For Ba2CaTeO6 (Fm-3m), I searched for the pressure that brings the minimum direct gap to 4.959 eV ± 0.040 eV. All runs used r2SCAN+SOC in the unnamed plane-wave code. Calculations can be carried out at 0, 3, 6 and 12 GPa and at no other setting.

At 0 GPa, the first result was 4.174 eV. I started at the end of the available range and got a value that was too low. That leaves only the settings on one side, and I continued with 6 GPa, which gave 4.596 eV. From a straight line through the last two runs I expected the target near 11.2 GPa. The run at 12 GPa, the nearest setting, gave 4.974 eV. The result lies within the tolerance of the target, so no further runs are needed.